This section finds the biaxial strain in the (0001) plane at which MgTiBi2O6 (R3) has a mean nearest-neighbour distance of 2.0133 Å, within 0.0010 Å. The runs use LDA in VASP. Runs are available only at -1.6, -0.8, 0, +0.8 and +1.6 %.

The first run, at +1.6 %, gives 2.0325 Å.

The result so far is too high. Since stretching a crystal usually moves its atoms apart, the next setting is +0.8 %. It gives 2.0260 Å.

By a linear estimate from the last two runs, the target lies at about -0.76 %. The next run is at -0.8 %, the closest setting. It gives 2.0136 Å.

This lies close enough to the target of 2.0133 Å. The search stops after three runs.